# Searching crystals that contain tellurium for a crystal with the wanted formation energy

The question is which of 13 crystals that contain tellurium has a formation energy of -1.19 eV/atom, within 0.04 eV/atom. I calculate the formation energy with PBE in GPAW, one candidate at a time. I start from the known mean atomic mass of the candidates, listed here.

```
candidate    structure  mean atomic mass (u)
GaInTe2           R-3m                109.94
Pt2TeSe2S           Cm                117.96
InAuTe2           P3m1                141.75
CaPb2TeO6        Fm-3m                 67.81
Sb4TeSeO4         C2/m                 75.76
Mg2Cd2Te3Se       Pmm2                 91.90
ZnHg2Te2S         P3m1                125.64
CaMnTe2           C2/m                 87.55
MgCd2TeO6        Fm-3m                 47.27
RbK3Te4Se         Imm2                 88.01
Hg4TeSeS2         P3m1                134.13
NaLiMn2Te4          Pm                 81.28
ZrHfAlAsTe2       Pmm2                104.47
```

The choice follows a trend from earlier results for crystals that contain tellurium: a higher mean atomic mass mostly comes with a higher formation energy.

My first calculation is for Sb4TeSeO4 and gives -0.79 eV/atom.

The value is too high. Next is MgCd2TeO6, with a lower mean atomic mass of 47.27 u, and it gives -1.22 eV/atom.

It falls within the tolerance, so this crystal is the one, found after two runs.